Target: an electron affinity of 2.762 eV for LiNbO3 (R-3), to within 0.002 eV. Variable: thickness of a film with (0001) faces. Calculations: PBEsol, Quantum ESPRESSO. Calculations are available only at 4.7, 9.4, 14.2 and 18.9 Å.

Starting at 4.7 Å, the value obtained is 2.559 eV. Run 1 was placed at a boundary setting and returned a value below the target. All remaining candidates lie on one side of it. The next run, at 9.4 Å, returned 2.733 eV. The last step went in the right direction but not far enough. The next run, at 14.2 Å, gives 2.761 eV. This meets the target within the tolerance. No further runs were made.